# The pressure at which Ti (hcp) attains a given c-axis Drude plasma energy

The pressure is sought at which Ti (hcp) has a c-axis Drude plasma energy of 4.36 eV, within 0.02 eV, using calculations with r2SCAN in the unnamed plane-wave code. Calculations are available only at 0, 3, 6, 9 and 12 GPa.

The initial run at 0 GPa yields 4.03 eV. The value from the first run, made at an extreme setting, lies below the target. With the search thus confined to one side, 6 GPa follows and gives 4.20 eV. A linear estimate from the last two runs puts the target near 11.6 GPa. The closest setting available is 12 GPa, which gives 4.39 eV. The target lies between the results at 6 GPa and 12 GPa, so the next run is at 9 GPa, between them. It gives 4.30 eV. The target of 4.36 eV lies between the results for the neighbouring settings 9 GPa and 12 GPa, yet neither comes within the tolerance. The closer is 12 GPa, with 4.39 eV, and a straight line between the two results reaches the target at about 11.0 GPa.